We had 11 crystals that contain lanthanum and wanted one with a volume per atom of 11.7 Å³, give or take 0.4 Å³. Each candidate took its own MACE-MPA-0 calculation in MACE, one after the other. This was the mean atomic mass we already knew for each candidate:

<table>
<tr><th>candidate</th><th>mean atomic mass (u)</th></tr>
<tr><td>KLaZr2O6 (I-42m)</td><td>45.64</td></tr>
<tr><td>La2GePbO6 (I4/m)</td><td>65.36</td></tr>
<tr><td>LaB5P (P4mm)</td><td>31.99</td></tr>
<tr><td>SrLa3Si8 (C222)</td><td>60.75</td></tr>
<tr><td>Cs2La2Sb2O (Imm2)</td><td>114.74</td></tr>
<tr><td>LaGdCuO4 (I4mm)</td><td>60.53</td></tr>
<tr><td>Na2La2SeO3 (Imm2)</td><td>56.35</td></tr>
<tr><td>LaRu2BiO6 (R3)</td><td>64.60</td></tr>
<tr><td>LaRu2SbO6 (R3)</td><td>55.88</td></tr>
<tr><td>La2PdPtSi4 (Amm2)</td><td>86.46</td></tr>
<tr><td>La2ZnO4 (I4/mmm)</td><td>58.17</td></tr>
</table>

Among crystals that contain lanthanum, earlier results showed a higher mean atomic mass mostly going with a larger volume per atom, and that guided which candidate we picked. The search began with SrLa3Si8, at 21.7 Å³. The value was too high. Next came KLaZr2O6, a crystal with a lower mean atomic mass (45.64 u), and it gave 14.3 Å³. From the last two results, a straight line gave about 40.33 u as the mean atomic mass to aim for. Among the remaining crystals LaB5P was closest, at 31.99 u, and it gave 11.9 Å³. So this was the crystal we had been looking for.